### Searching crystals with the half-Heusler structure that contain platinum for a given maximum zone-centre phonon frequency without LO shift

Take 9 crystals with the half-Heusler structure that contain platinum. We're looking for a maximum zone-centre phonon frequency without LO shift of 255.9 cm⁻¹, to within 3.0 cm⁻¹. We compute one candidate at a time, with PBE in GPAW. The table below shows the volume per atom for each candidate. We have these from earlier calculations.

```
candidate  volume per atom (Å³)
MnPtSi                    16.41
ZrPtSi                    19.16
PdPtSi                    15.77
AlCuPt                    16.91
TiPtSi                    17.13
ZnAlPt                    17.59
PtMoSi                    17.31
CoPtSi                    14.03
HfPtSi                    18.99
```

We look at earlier results for crystals with the half-Heusler structure that contain platinum. Those with a larger volume per atom mostly show a lower maximum zone-centre phonon frequency without LO shift. So we choose with that in mind.

Let's begin with PdPtSi. We get 312.7 cm⁻¹. The value is too high, so we move to a larger volume per atom. We take ZnAlPt (17.59 Å³) and get 247.9 cm⁻¹. A linear estimate from the last two results says: volume per atom near 17.37 Å³. The nearest candidate left is PtMoSi, with 17.31 Å³. Result: 248.2 cm⁻¹. That's below the target. We go for a smaller volume per atom: AlCuPt, with 16.91 Å³. Result: 256.8 cm⁻¹. That is within the tolerance of the target. So we have found it, after four runs.